To find the share of Se replaced by Te at which WSe2 (P6_3/mmc) has a lattice parameter c of 13.81 Å within 0.10 Å, runs at several settings are calculated with rVV10 in VASP 6.6.1. Calculations are available only at 0, 12.5, 62.5, 75 and 100 %.

At 100 %, the first calculation gives 14.29 Å.

The search began at the end of the range of settings, where the result came out too high. This leaves settings on one side only. With 62.5 % the calculation gives 14.05 Å.

On a straight line through the last two runs, the target falls at roughly 25 %. The next run is therefore at 12.5 %, which gives 13.40 Å.

The settings 12.5 % and 62.5 % are neighbours, and the target of 13.81 Å lies between their results, yet neither result falls within the tolerance. The closer of the two is 62.5 %, with 14.05 Å. A straight line between the two results would reach the target at about 44 %.